### Finding a crystal with a chosen maximum atomic spin moment among films with (001) faces

Target: maximum atomic spin moment of 2.07 μB ± 0.08 μB among 8 films with (001) faces. Candidates are calculated one by one with WC in Quantum ESPRESSO. The crystal structures had been relaxed with PBEsol before these calculations.

Each candidate's density of states near the Fermi level is already known from earlier calculations, as listed below.

```
candidate      crystal structure                     film  DOS within 0.2 eV of the Fermi level (states/eV per atom)
CrO2(001)                      –    7 Å, O at the surface                                                      0.159
TiNbCo(001)                    –  10 Å, Nb at the surface                                                      1.863
Ti2Co(001)                     –  10 Å, Ti at the surface                                                      1.383
Cr5Se4O6(001)                  –   7 Å, Se at the surface                                                      0.501
Cr5S4O6(001)                   –    7 Å, S at the surface                                                      0.326
ZrTiCo(001)                    –  10 Å, Zr at the surface                                                      1.111
TiVCo(001)                     –   10 Å, V at the surface                                                      1.815
MnP(001)                    Pnma                   11.6 Å                                                      0.645
```

Among films with (001) faces, a higher density of states near the Fermi level has mostly gone with a smaller maximum atomic spin moment in earlier results. The search uses this to pick candidates.

The first candidate is MnP(001). Its maximum atomic spin moment comes out as 1.98 μB. Below target. Next is Cr5S4O6(001), with a lower density of states near the Fermi level of 0.326 states/eV per atom: 2.02 μB. This crystal is the one that was looked for, and the search ends.